Goal: find the biaxial strain in the (100) plane at which AlGa2InO6 (Cm) has a volume per atom of 11.716 Å³, give or take 0.007 Å³. Method: PBE in VASP. Calculations were possible at 0, +0.5, +1 and +1.5 %, and at no other settings.

Starting at 0 % gives 11.626 Å³. The value so far is too low. Since stretching a crystal usually gives it more volume, the next run goes to +1 %, which gives 11.717 Å³. Close enough to the target of 11.716 Å³. Done after two runs. If one wanted exactly 11.716 Å³, interpolation points to about +0.989 %.